The task is to find, among 15 crystals of space group P3m1, a crystal with a mean nearest-neighbour distance of 2.42 Å within 0.03 Å. We calculate one candidate after another with rev-vdW-DF2, using Quantum ESPRESSO. Each candidate comes with a known mean atomic mass, listed in the table below.

```
candidate     mean atomic mass (u)
PdWSeS3                       77.6
Ga3B3P2N4                     30.0
Ti2Sn3Se5S5                   67.1
ZrW3Te4Se4                   122.4
ZnGeSe                        72.3
Al2CuGeS5                     38.9
W2Sn2Te3Se5                  115.2
BiSbTe3                      142.7
Hf2PtSn2Se10                 105.3
NbMoSnSe6                     86.8
MoSnSe2S2                     72.8
ScAlB2N4                      18.7
TiMoTe3S                      93.1
TiPd4Te6Se4                  103.7
Hf2Se3S                      104.3
```

To choose the next candidate, I rely on earlier results for crystals of space group P3m1: those with a higher mean atomic mass mostly have a larger mean nearest-neighbour distance. For the first candidate, Ga3B3P2N4, we obtain 1.89 Å. This is below the target, so we pick a crystal with a higher mean atomic mass next: TiMoTe3S, with a mean atomic mass of 93.1 u. It gives 2.65 Å. Drawing a straight line through the last two points, we find the target at a mean atomic mass of roughly 74.0 u. We choose MoSnSe2S2, whose mean atomic mass of 72.8 u lies closest, and obtain 2.56 Å. The last two results suggest, by a straight line, a mean atomic mass of about 41.2 u for the target. Among the candidates left, Al2CuGeS5 (38.9 u) is nearest, and its result is 2.42 Å. The result falls within the tolerance, so this is the crystal the search is after.